### Density of GaAuSe2 (P3m1) versus pressure: search for a target value

Runs with PBE in VASP determine at which pressure the density of GaAuSe2 (P3m1) comes to 6.981 g/cm³, within 0.020 g/cm³. Runs can be made at 0, 1, 2 and 3 GPa and at no other settings.

A first run at 0 GPa gives 6.572 g/cm³. The current value is too low, and pressure raises the density. The search therefore moves to 2 GPa, which yields 6.869 g/cm³.

Fitting a straight line to the last two runs puts the target near 2.8 GPa. At 3 GPa, the nearest available setting, the result is 6.986 g/cm³. The result meets the target of 6.981 g/cm³ within tolerance, so the search stops here, after three runs.